It is to be determined at which strain along [110] under uniaxial stress a transverse strain of 0.151 % ± 0.030 % is obtained for Ti2N (rutile). HSE06 calculations are run in the unnamed plane-wave code for this. The runs are restricted to -1.5, -0.75, +0.75 and +1.5 %.

At -1.5 %, a value of 0.301 % is found in the first run.
Because a crystal that is stretched in one direction usually shrinks across it, a value that is too high indicates on which side the next setting should lie. The setting +0.75 % was taken and yielded -0.142 %.
The last two runs are joined by a straight line, which meets the target at about -0.74 %. The nearest setting, -0.75 %, gives 0.146 %.
With this, the target of 0.151 % is met within the tolerance, and the search is ended.